## Which biaxial strain in the (0001) plane gives TaN (NiAs type) the volume per atom we want?

For TaN (NiAs type), the aim is a volume per atom of 10.090 Å³, within 0.040 Å³. The question is what biaxial strain in the (0001) plane gets there, and AM05 calculations in Quantum ESPRESSO answer it. Runs are possible at -4.5, -3, -1.5 and 0 %, and at no other settings.

The first run, at 0 %, gives 10.579 Å³. It is well established that stretching a crystal usually gives it more volume. Given that the current value is too high, −1.5 % is the natural next choice, and it yields 10.322 Å³. A linear estimate puts the target at about −2.9 %. With −3 % as the closest available setting, the calculation returns 10.066 Å³. That is within the tolerance, so the search ends after three runs.